**A target formation energy among crystals that contain titanium**

Target: a formation energy of -0.7562 eV/atom, within 0.0700 eV/atom. Candidates: 12 crystals that contain titanium. Each is calculated in turn with PET-MAD-S 1.6 in UPET. Each candidate's mean nearest-neighbour distance is already known from earlier calculations, as listed below.

| candidate | mean nearest-neighbour distance (Å) |
|---|---|
| TiAlRu (Amm2) | 2.6043 |
| Ti4Mo2CN (P-3m1) | 2.2839 |
| Hf2TiNb4N7 (Imm2) | 2.1740 |
| TiV (CsCl type) | 2.7019 |
| MgZr2TiBi2 (Immm) | 2.9718 |
| TiTaNb2 (Heusler) | 2.8543 |
| ZrTiTa2Si3Ge (Pm) | 2.5676 |
| TiMo3N2 (Imm2) | 2.0867 |
| TiCu4W3 (I4mm) | 2.5879 |
| TiNbAl6 (C2/m) | 2.7042 |
| ZrTiN2 (C2/m) | 2.1734 |
| TiNbAl5W (P4/mmm) | 2.7548 |

In earlier results for crystals that contain titanium, mean nearest-neighbour distance and formation energy mostly rise together. A candidate with a larger mean nearest-neighbour distance is therefore expected to have a higher formation energy.

1. For TiAlRu, the first candidate, the formation energy comes out as -0.4854 eV/atom.
2. Since the value is too high, ZrTiTa2Si3Ge is tried next for its smaller mean nearest-neighbour distance of 2.5676 Å. It gives -0.3870 eV/atom.
3. The result of ZrTiTa2Si3Ge is further from the target, not closer. So more than the mean nearest-neighbour distance is at work. The search goes on. Since the value is too high, Ti4Mo2CN is tried next for its smaller mean nearest-neighbour distance of 2.2839 Å. It gives -0.7220 eV/atom.

This crystal meets the target of -0.7562 eV/atom, and the search ends after three runs.